What we set out to find was the biaxial strain in the (0001) plane that brought the volume per atom of TaMo (R-3m) to 17.390 Å³ within 0.070 Å³, using rev-vdW-DF2 calculations in CP2K 2026.2. Only the settings 0, +1.5, +3 and +4.5 % are admissible for the calculations.

The first run, at +4.5 %, gave 17.605 Å³. At this point the value was too high. We knew that stretching a crystal usually gives it more volume, so we moved to +1.5 %, which gave 16.953 Å³. The linear estimate from the last two runs put the target at about +3.5 %, so we went to +3 %, the nearest available setting. That gave 17.263 Å³. We had bracketed 17.390 Å³ between the neighbouring settings +3 % and +4.5 %, but both results missed it by more than the tolerance. +3 % was the closer, with 17.263 Å³. If we drew a straight line between the two, it met the target at around +3.6 %.